### Looking through films with (11-20) faces that contain nitrogen for the right band gap

We have 8 films with (11-20) faces that contain nitrogen and want one whose band gap is 2.7 eV, give or take 0.1 eV. The band gap is calculated with PBEsol in VASP 6.6.1, one candidate at a time. Earlier calculations already give the mean nearest-neighbour distance of each candidate, listed below.

```json
[
  {"candidate": "Al3P2N(11-20)", "crystal structure": "P3m1", "film": "7.2 Å", "mean nearest-neighbour distance (Å)": 2.090},
  {"candidate": "Ga3AlN4(11-20)", "crystal structure": "P3m1", "film": "6.3 Å", "mean nearest-neighbour distance (Å)": 1.858},
  {"candidate": "GaAlN2(11-20)", "crystal structure": "R-3m", "film": "4.4 Å", "mean nearest-neighbour distance (Å)": 2.013},
  {"candidate": "AlB2N3(11-20)", "crystal structure": "P3m1", "film": "5.5 Å", "mean nearest-neighbour distance (Å)": 1.502},
  {"candidate": "HfMoN2(11-20)", "crystal structure": "P-6m2", "film": "5.4 Å", "mean nearest-neighbour distance (Å)": 2.089},
  {"candidate": "AlGaInN3(11-20)", "crystal structure": "P3m1", "film": "9.8 Å", "mean nearest-neighbour distance (Å)": 1.914},
  {"candidate": "Al2InPN2(11-20)", "crystal structure": "P3m1", "film": "5.2 Å", "mean nearest-neighbour distance (Å)": 1.969},
  {"candidate": "GaInAsN(11-20)", "crystal structure": "P3m1", "film": "3.7 Å", "mean nearest-neighbour distance (Å)": 2.030}
]
```

For films with (11-20) faces that contain nitrogen, past results suggest that a smaller band gap usually comes with a larger mean nearest-neighbour distance. We pick candidates with that in mind. We began with HfMoN2(11-20), whose band gap comes out at 0.0 eV. The value is too low, so we went for AlB2N3(11-20), which has a smaller mean nearest-neighbour distance of 1.502 Å. It gives 2.7 eV. With that, we have found the crystal we wanted, and no further candidates need checking.